For Al3In3PN5 (P3m1), we are looking for the biaxial strain in the (0001) plane that gives a density of 5.147 g/cm³ within 0.007 g/cm³. Each run is a PET-OMAD-S calculation in UPET 0.3.1. Only 0, +0.8, +1.6 and +2.4 % are open to us as settings for the runs.

First up is the run at +1.6 %, which gives 5.101 g/cm³. So far the result is too low. Since stretching a crystal usually lowers its density, we moved to +0.8 % next, and that gave 5.148 g/cm³. This meets the target of 5.147 g/cm³ within the tolerance, and the search is finished. For exactly 5.147 g/cm³, interpolation between the runs gives a setting of about +0.817 %.